Setting the pressure for a given lattice parameter b of Al4Cu (Ccce)

This page records a search for the pressure that gives Al4Cu (Ccce) a lattice parameter b of 10.65 Å, within 0.02 Å. All runs were made with PBEsol in the unnamed plane-wave code. The runs are restricted to 0, 2.5, 5, 7.5 and 10 GPa.

At 0 GPa, a value of 10.86 Å is found in the first run.
Because pressure usually shortens the lattice parameters, a value that is too high indicates on which side the next setting should lie. The setting 5 GPa was taken and yielded 10.68 Å.
The value moved toward the target without reaching it. Going further, to 7.5 GPa, gives 10.60 Å.
A setting that meets the tolerance was not found. The results at 5 GPa and 7.5 GPa, which are neighbours among the available settings, lie on either side of 10.65 Å, and the one at 5 GPa is closest, with 10.68 Å. By linear interpolation, 10.65 Å would be reached at about 5.9 GPa.